### Finding the pressure that gives BaAl2SnO6 (R32) a chosen lattice parameter a

At what pressure does the lattice parameter a of BaAl2SnO6 (R32) reach 5.3766 Å, within 0.0030 Å? Calculations with MACE-MPA-0 in MACE 0.3.16 answer this. Only 0, 1.5, 3, 4.5 and 6 GPa are open to calculation.

The first setting tried is 0 GPa. It yields 5.4215 Å. The value so far is too high. Since pressure usually shortens the lattice parameters, the next setting is 3 GPa. It gives 5.3903 Å. Assuming a straight line through the last two runs, the target falls at about 4.3 GPa. The nearest setting, 4.5 GPa, gives 5.3758 Å. That is within the tolerance, so no further run is needed. Total: three runs.